Which of 9 films with (010) faces has a work function of 6.0 eV within 0.1 eV? Candidates are calculated one at a time with LDA in VASP 6.6.1.

Mean nearest-neighbour distance for each candidate, from earlier calculations:

```
candidate         crystal structure                    film  mean nearest-neighbour distance (Å)
TaWSi(010)                        –  9 Å, Ta at the surface                                2.525
VWO4(010)                      Cmmm                   6.7 Å                                1.874
AlCoNiAs(010)                Pmc2_1                  11.4 Å                                2.289
CuAuSn2(010)                   Pnnm                   7.2 Å                                2.617
IrWO4(010)                     Cmmm                  13.3 Å                                1.947
Co3NiSi2(010)                P2_1/m                   7.3 Å                                2.256
Na3Pb2(010)                    Cmmm                   7.9 Å                                3.233
Li3AlCoNiO6(010)                  –  8 Å, Ni at the surface                                1.884
NbW(010)                       Cmmm                   9.0 Å                                2.701
```

Earlier results for films with (010) faces show that a larger mean nearest-neighbour distance mostly goes with a smaller work function. This guides the choice among films with (010) faces.

The search starts with IrWO4(010), which gives 5.1 eV. Since the value falls short of the target, VWO4(010) is chosen next for its smaller mean nearest-neighbour distance of 1.874 Å. Result: 6.0 eV. This crystal satisfies the requirement, so no further candidates are checked. Total: two runs.